Calculations with MACE-MPA-0 in MACE were used to find at which biaxial strain in the (001) plane the in-plane stress of CoNi3Si8 (Pm-3m) came to -3.1 GPa, within 0.3 GPa. The settings open to the runs were limited to -1.5, -0.75, +0.75 and +1.5 %.

The first calculation was done at +0.75 % and gave 1.4 GPa. The value so far was too high. Since more stretching needs more tensile stress, the next run used -1.5 %, which gave -3.0 GPa. Since this lay within the tolerance, the search was complete.